### Finding the pressure that gives NaLaTi2O6 (Pmm2) a chosen volume per atom

We want to find the pressure at which NaLaTi2O6 (Pmm2) has a volume per atom of 11.525 Å³, give or take 0.030 Å³. To do so, we run calculations with MACE-MPA-0 in MACE 0.3.16. Only the following settings can be computed: 0, 2.5, 5, 7.5 and 10 GPa.

A first calculation at 0 GPa yields 11.989 Å³. With the current result too high, physics offers a clear hint: pressure lowers the volume per atom. Following that hint, the search moves to 5 GPa, which gives 11.662 Å³.

A linear estimate from the last two runs puts the target near 7.1 GPa. The nearest setting we can use is 7.5 GPa, and it yields 11.527 Å³. That result lies within the tolerance, and the search ends here, after three runs.